The share of Cd replaced by Zn is varied for MgCd2Se3 (P3m1). The aim is a lattice parameter a of 4.07 Å, with a tolerance of 0.01 Å. UPET 0.3.1 computes each run with PET-MAD-S 1.6. Only the following settings can be computed: 0, 33.3, 66.7, 83.3 and 100 %.

A run at 66.7 % comes first. It returns 4.14 Å. The value lies above the target. The direction is not yet known. So we try 0 %, which gives 4.29 Å.

From the last two runs, a straight line gives about 98 %. We take 100 %, the nearest setting. It returns 4.07 Å. The result is close enough to 4.07 Å. No further run is needed.